Searching crystals that contain iodine for a chosen band gap

A band gap of 0.459 eV, within 0.100 eV, is wanted from one of 11 crystals that contain iodine. Calculations with PBEsol in FLEUR MaX-R8.1 test the candidates one after another. Before these calculations, each structure was relaxed with r2SCAN.

The mean atomic mass is already known for each candidate.

```
candidate    structure  mean atomic mass (u)
Rb12IBr10Cl       C2/m                  82.8
Cs2KInI6         Fm-3m                 118.1
La10Sn6ICl       P-31m                 125.8
Cs2PtI6          Fm-3m                 135.8
SrI2          fluorite                 113.8
CsMgI3        P6_3/mmc                 107.6
Rb2AgI3          P-3m1                 109.9
Rb2TeI6          Fm-3m                 117.8
K2PtI6           Fm-3m                 115.0
CsAg2IBrCl        Amm2                  98.5
Ta2I              C2/m                 162.9
```

In crystals that contain iodine, a higher mean atomic mass tends to come with a smaller band gap. Earlier results show this, and it steers the next pick. We start with CsMgI3, which gives 3.111 eV. We need to come down, so we choose Ta2I, whose mean atomic mass is higher, at 162.9 u. This gives 0.000 eV. This lies below the target. We move to a lower mean atomic mass and pick Cs2PtI6 (135.8 u). It gives 0.510 eV. This crystal fits. No further candidate is needed.